# Selecting from crystals of space group P4/mmm by Debye temperature

The question is which of 8 crystals of space group P4/mmm has a Debye temperature of 543 K, within 10 K. The Debye temperature is calculated for one candidate at a time with vdW-DF-C09 in SIESTA.

Earlier calculations give the mean nearest-neighbour distance of each candidate, as listed below.

```
candidate	mean nearest-neighbour distance (Å)
Ca2SO	2.64
ZnCuO2	2.11
HfTiPb2O6	2.14
RbTlH2	2.96
WS2O	2.12
AgAu	2.87
Ni2CN	2.01
WSO2	2.01
```

Guiding the choice is a trend seen in earlier results for crystals of space group P4/mmm, where a larger mean nearest-neighbour distance mostly goes with a lower Debye temperature.

The first candidate is RbTlH2, with a Debye temperature of 173 K. Too low. Next comes Ni2CN, whose mean nearest-neighbour distance is smaller, at 2.01 Å, and its result is 543 K. Here the search stops, since this crystal meets the target within the tolerance.